The question is: what pressure brings the lattice parameter a of Co (hcp) to 2.430 Å, to within 0.001 Å? The calculations use PBEsol in VASP 6.6.1. Only the following settings can be used in a run: 0, 2.5, 5, 7.5 and 10 GPa.

Starting at 5 GPa, the calculation gives 2.437 Å.

At this point the result is too high. It is known that pressure usually shortens the lattice parameters. Applying this, the next setting is 7.5 GPa, and the run gives 2.430 Å.

The run at 7.5 GPa gives 2.430 Å and meets the target. In total, two runs were made.